# Tuning TaMoSe2S2 (P3m1) to a target lattice parameter c by way of the pressure

Goal: find the pressure at which the lattice parameter c of TaMoSe2S2 (P3m1) reaches 11.74 Å, within 0.03 Å. Calculations with PBE+D3(BJ) in VASP answer this. Runs are possible only at 0, 1.5, 3, 4.5 and 6 GPa.

Run one is at 0 GPa and gives 12.35 Å. Next run: 1.5 GPa, chosen because the value is too high and pressure usually shortens the lattice parameters. It gives 12.13 Å. The last two runs give a linear estimate of about 4.2 GPa. Nearest available: 4.5 GPa, with 11.86 Å. By a straight line through the last two points, the target lies at about 5.8 GPa. The run at 6 GPa, the closest setting available, gives 11.75 Å. This is within the tolerance, so the search ends.